We searched for the pressure that gave ZrTiSn2O6 (P4/mmm) a minimum direct gap of 1.04 eV, within 0.01 eV. The calculations used PBEsol in VASP 6.6.1. The available settings were 0, 4, 8 and 12 GPa. No others could be used.

We started at 0 GPa. The result was 1.11 eV. The first run sat at the edge of the available settings, and its value came out too high. That left one side to search. 8 GPa came next and gave 1.04 eV. The target was 1.04 eV, and this result fell within the tolerance. The search ended.